### Finding the pressure that gave GaAlN2 (R-3m) a set band gap

The question was at which pressure the band gap of GaAlN2 (R-3m) came to 3.70 eV, within 0.02 eV. This was answered by G0W0@PBE calculations in VASP 6.6.1. Before these runs, the structures had been relaxed using PBEsol. Runs were possible only at 0, 3, 6 and 12 GPa.

A first calculation at 0 GPa gave 3.66 eV. The first run had used a setting at one end of the range, and its result was too low. Only settings on one side were left, so 6 GPa came next. It gave 3.89 eV.

Between 0 GPa and 6 GPa the result crossed the target, so 3 GPa was tried next, giving 3.78 eV. Neither 0 GPa nor 3 GPa gave a result within the tolerance, although the target of 3.70 eV fell between them and no setting lay between the two. The nearest result was 3.66 eV, from 0 GPa. Interpolating linearly between them gave an estimate of about 1.0 GPa.

Runs, in the order made:

| pressure (GPa) | band gap (eV) |
|---|---|
| 0 | 3.66 |
| 6 | 3.89 |
| 3 | 3.78 |